The task is to find the biaxial strain in the (0001) plane at which MgZnO2 (R-3m) has a minimum direct gap of 2.05 eV, to within 0.01 eV. Calculations with PBE, run in FLEUR MaX-R8.1, are used for this. The setting can take only the values -2, -1, 0, +1 and +2 %, and each run uses one of these.

At 0 %, the starting point, the result is 2.10 eV.

The value is above the target. Since a single point gives no direction, a second run follows at +1 %. It gives 2.05 eV.

The target is reached within the tolerance after two runs, and the search ends here.